The question is at which strain along [010] under uniaxial stress the volume per atom of TiWO4 (Cmmm) comes to 10.86 Å³, within 0.01 Å³. It was answered by calculations with PET-MAD-S 1.6 using UPET 0.3.1. Calculations can be performed only at the following settings: 0, +1, +2 and +3 %.

The first run, at 0 %, gave 10.79 Å³.

The result up to this point was too low. This, together with the fact that stretching a crystal usually gives it more volume, led to +1 % being calculated next, and 10.86 Å³ was obtained.

As this falls within the tolerance, no further settings were examined.